The aim here is to find at which strain along [100] under uniaxial stress the minimum direct gap of Si2GeO6 (C2) comes to 4.63 eV, within 0.01 eV. I answer this with LDA calculations in GPAW. The structures used here had been relaxed with PBE in advance. Calculations can be carried out only at the following settings: -2.4, -1.2, 0, +1.2 and +2.4 %.

The initial calculation at -2.4 % resulted in 4.67 eV. Starting from an extreme setting gave a value that was too high. With every remaining setting on one side, -1.2 % was tried next, and the result was 4.65 eV.

A linear estimate from the last two runs places the target near 0.0 %. I therefore ran at 0 %, the closest setting available, and obtained 4.62 eV. With this value inside the tolerance, I stopped the search after three runs in total.